The question is which of 11 crystals of space group Amm2 has a minimum direct gap of 4.272 eV, within 0.100 eV. The minimum direct gap is calculated for one candidate at a time with HSE06 in the unnamed plane-wave code. The crystal structures had been relaxed with rVV10 before these calculations. Already known for all candidates, the mean atomic mass is listed below.

```
candidate  mean atomic mass (u)
InB3N4                       25
AlBN2                        16
AlB2N3                       15
ScB3N4                       17
AlB3N4                       14
AlB3P4                       23
ScGaBN3                      28
AlGaBN3                      25
GaInBN3                      40
ScB2N3                       18
WMoO6                        47
```

The choice draws on earlier results for crystals of space group Amm2: those with a higher mean atomic mass mostly show a smaller minimum direct gap.

Starting with InB3N4, the calculation gives 0.856 eV. This is too low, so a crystal with a lower mean atomic mass is next: AlB3N4, with 14 u. It gives 4.229 eV. Its value matches the target of 4.272 eV within the tolerance, so the search ends here.